The question is at which pressure the lattice parameter a of Cs2AgBiBr6 (Fm-3m) reaches 11.015 Å, within 0.030 Å. I answered it with MACE-MPA-0 calculations in MACE 0.3.16. The runs are limited to 0, 1, 2 and 4 GPa.

I started at 0 GPa. That gives 11.528 Å. The current value is too high. The relevant fact here is that pressure usually shortens the lattice parameters. Following it, the next setting is 1 GPa. That run gives 11.359 Å. The linear estimate from the last two runs is about 3.0 GPa. I used 4 GPa, the closest setting, and got 11.007 Å. This one is within the tolerance. The search is finished.